The aim is to find which of 15 crystals of three elements has a longitudinal speed of sound of 6.62 km/s, within 0.10 km/s. The longitudinal speed of sound is calculated for one candidate at a time with PBEsol in the unnamed code. Each candidate's mean atomic mass is known beforehand and is given in the table below.

```
candidate          mean atomic mass (u)
Mg2Ni3B (R-3m)                    39.25
SnPbTe2 (Pmm2)                   145.28
TiMoGe (P3m1)                     72.15
BaCuGe3 (Fmm2)                    83.75
ZnGeSb2 (I-42d)                   95.38
Al2CoAg (P4/mmm)                  55.19
BaTiO3 (P6_3/mmc)                 46.64
ScVSi4 (F222)                     34.71
Ba2SiO4 (Pnma)                    52.39
Al5SbAs4 (Imm2)                   55.64
NbAl2W5 (P-4m2)                  133.26
Mg2TeSe (R3m)                     63.80
Mg3ZnF8 (Immm)                    24.19
In3CoNi2 (Cmmm)                   86.80
TiTaW2 (P4/mmm)                  149.12
```

The candidates are crystals of three elements. For such crystals of three elements, earlier results link a higher mean atomic mass with a lower longitudinal speed of sound in most cases. The choice relies on this link.

The search starts with BaCuGe3, which gives 4.34 km/s.

The result is too low, so the next candidate has a lower mean atomic mass: Mg3ZnF8, at 24.19 u. It gives 6.72 km/s.

This crystal is the one that was looked for, and the search ends here.